**Locating a chosen mean nearest-neighbour distance among crystals that contain sulfur**

The task is to find, among 8 crystals that contain sulfur, one whose mean nearest-neighbour distance is 2.6093 Å within 0.0100 Å. Candidates are calculated one by one with PBE, using the unnamed plane-wave code. Each candidate's mean atomic mass is known beforehand and appears in the table below.

```
candidate   structure  mean atomic mass (u)
Cr2S3             R-3                    40
Cd3TeS2          P3m1                    88
Sn4TeSe2S5         Cm                    77
In4SeS3            Pm                    79
Na4GeCS6           Cm                    31
Na3SbSe2S2       Fmm2                    52
Pb4Te2SeS        P2/m                   149
Zn2CdHgS4        P3m1                    72
```

Previous results for crystals that contain sulfur indicate that a higher mean atomic mass mostly comes with a larger mean nearest-neighbour distance. Candidates are chosen with this in mind.

We begin with Zn2CdHgS4, which gives 2.4147 Å. With the last value too low, Cd3TeS2 is taken next, as its mean atomic mass (88 u) is higher. The calculation yields 2.6091 Å. This crystal is the one sought, and the search ends after two runs.